### On the choice of strain along [100] under uniaxial stress for a specified band gap in La2ZrTiO7 (Cmc2_1)

For La2ZrTiO7 (Cmc2_1), the strain along [100] under uniaxial stress is sought at which the band gap equals 3.197 eV within a tolerance of 0.020 eV. The calculations use LDA in CP2K 2026.2. All calculations use structures relaxed beforehand with PBEsol. At settings other than -2, -1, 0, +1 and +2 %, no runs could be done.

The search begins at -1 %, where the result is 3.049 eV. The result falls short of the target, and one run alone does not show which way the setting should change. A second run at +1 % gives 2.833 eV. A straight line through the last two runs reaches the target at about -2.4 %. The nearest available setting is -2 %, which gives 3.191 eV. This result is close enough to the target of 3.197 eV, so the search stops here, after three runs in total.